Goal for TiTaMoC3 (P3m1): find the pressure at which its lattice parameter a reaches 3.070 Å, within 0.002 Å. We calculate this with PBEsol in GPAW. The available settings are limited to 0, 4, 8, 12 and 16 GPa, and the answer must be sought among these.

Starting point 0 GPa, result 3.083 Å.

With the value too high and knowing that pressure usually shortens the lattice parameters, we step over to 8 GPa. That run gives 3.059 Å.

From a straight line through the two latest results, the target should be near 4.3 GPa. At 4 GPa, the closest option, the result is 3.070 Å.

This falls within the tolerance of the target, and the search ends after three runs.